The task is to find the biaxial strain in the (10-10) plane that brings the volume per atom of CuCSN (P6_3mc) to 17.658 Å³, within 0.010 Å³. Calculations with optPBE-vdW in VASP 6.6.1 answer it. We restrict the search to -1, -0.5, 0, +0.5 and +1 %, since the setup allows runs at these settings only.

We begin with a run at −1 %, which gives 17.583 Å³.

The current value is too low, and stretching a crystal usually gives it more volume. The next run therefore uses −0.5 % and returns 17.652 Å³. That meets the tolerance, and the search for 17.658 Å³ ends here.